Adjustment of the density of AgTe2Se (I4/mmm) through the strain along [001] under uniaxial stress

The strain along [001] under uniaxial stress at which the density of AgTe2Se (I4/mmm) reaches 7.095 g/cm³, within 0.010 g/cm³, is determined from calculations with SevenNet-l3i5 in SevenNet. Only the settings -4.5, -3, -1.5 and 0 % could be sampled in the runs.

The first calculation, at -1.5 %, gives 6.974 g/cm³.

The last value was found to be too low. This points to the side of -4.5 %, because stretching a crystal usually lowers its density, and a value of 7.099 g/cm³ was obtained with that setting.

Since the deviation from 7.095 g/cm³ is within the tolerance, this setting was accepted and the search was terminated after two runs.